We look for a crystal with a minimum direct gap of 0.92 eV, allowing 0.10 eV. There are 10 candidates, all crystals of three elements. The calculations use revTPSS in VASP, one candidate at a time. Relaxation of the structures was done earlier, with r2SCAN. For every candidate, the mean atomic mass is already available:

| candidate | mean atomic mass (u) |
|---|---|
| Ti2N2O (Cc) | 27.95 |
| InTlTe2 (I4/mcm) | 143.60 |
| WSnO5 (Cm) | 54.65 |
| BaCd2P2 (P-3m1) | 84.82 |
| K3NbO8 (I-42m) | 28.18 |
| WGeO5 (I4mm) | 48.07 |
| HfTiO4 (Pmc2_1) | 48.39 |
| Ca5Ga2As6 (Pbam) | 60.72 |
| ZrHfO4 (P-4m2) | 55.62 |
| ZnCd2Te3 (Imm2) | 112.17 |

For crystals of three elements, those with a higher mean atomic mass mostly have a smaller minimum direct gap. This guides the choice. WSnO5 is calculated first. Its minimum direct gap is 2.33 eV. That is too high. So a crystal with a higher mean atomic mass is next: ZnCd2Te3, with 112.17 u. It gives 0.98 eV. This is the crystal we were looking for.